## Which value of the pressure brings CoCuAg (Imm2) to the wanted volume per atom

My goal was a volume per atom of 12.680 Å³ for CoCuAg (Imm2), within 0.020 Å³, by adjusting the pressure. I did the calculations in VASP 6.6.1 at the PBEsol level. Runs are possible only at 0, 1.5, 3 and 6 GPa.

My first run, at 0 GPa, gave 12.915 Å³. The last result was too high, and since pressure lowers the volume per atom, 1.5 GPa was the sensible next setting. That run gave 12.792 Å³. A straight line through the last two runs reaches the target at about 2.9 GPa. The nearest setting I could use was 3 GPa, and it gave 12.677 Å³. This is close enough to 12.680 Å³, and the search ended with that run.